The aim is to find the thickness of a film with (110) faces at which CsSrCl3 (Cmcm) has a mean nearest-neighbour distance of 2.9284 Å to within 0.0030 Å, using PBEsol in Quantum ESPRESSO. Calculations can only be run at the following settings: 4.1, 8.3, 12.4 and 16.5 Å.

The run at 12.4 Å comes out at 2.9138 Å. That is too low, and one run does not show which way to go, so we tried 8.3 Å next, which gives 2.8790 Å.

That step went the wrong way, so we tried 16.5 Å, on the other side, which gives 2.9267 Å. That falls within the tolerance, which ends the search after three runs.